Biaxial strain in the (100) plane as a control on the band gap of SrSnO3 (Imma)

At which biaxial strain in the (100) plane would the band gap of SrSnO3 (Imma) come to 2.79 eV, within 0.03 eV? We answered this with r2SCAN runs in VASP 6.6.1. Runs were possible only at -2, -1, 0, +1 and +2 %.

The search began at 0 %, with a result of 2.52 eV. Too low, with no direction known from one run: the next run was at +1 % and gave 2.34 eV. Reversing direction, we ran at −1 %, with a result of 2.67 eV. A linear estimate from the last two runs put the target near −1.7 %, so we ran at −2 %, the closest setting available. It gave 2.81 eV. This was within the tolerance, and the search ended after four runs.